CdPb3S4 (Pmmm): setting mean nearest-neighbour distance by biaxial strain in the (001) plane

At which biaxial strain in the (001) plane does CdPb3S4 (Pmmm) reach a mean nearest-neighbour distance of 2.886 Å, within 0.001 Å? Runs with SevenNet-0 in SevenNet answer this. The grid of settings is fixed at -1, 0, +1 and +2 %, so every run has to use one of these.

Run 1: +2 %, result 2.893 Å.

As stretching a crystal usually moves its atoms apart, a value that is too high calls for a step toward +1 %. That run gives 2.886 Å. The target is met within tolerance after two runs. No further runs.